## Searching crystals of space group I-42d for a target minimum direct gap

Can one of 8 crystals of space group I-42d reach a minimum direct gap of 4.249 eV? A match within 0.100 eV counts. We test candidates one after another with mBJ, run in VASP 6.6.1. A separate method, PBE, was used earlier to relax the crystal structures. Here are the candidates with their mean atomic mass, which is already known.

| candidate | mean atomic mass (u) |
|---|---|
| GaCuSe2 | 72.80 |
| HfSi2N4 | 41.53 |
| SiS2 | 30.74 |
| CuInS2 | 60.62 |
| InCuSe2 | 84.08 |
| ZrSi2N4 | 29.06 |
| SiO2 | 20.03 |
| Si2GeN4 | 26.40 |

Earlier results for crystals of space group I-42d show a pattern. Those with a higher mean atomic mass mostly have a smaller minimum direct gap. This guides the choice of the next candidate.

We start with CuInS2. The result is 0.534 eV.

The result is below the target. We turn to a crystal with a lower mean atomic mass: ZrSi2N4, at 29.06 u. Its result is 3.779 eV.

A straight line through the last two results puts the target at a mean atomic mass of about 24.49 u. Of the crystals left, Si2GeN4 comes closest, at 26.40 u. It gives 4.156 eV.

So the search has found its crystal. It took three runs.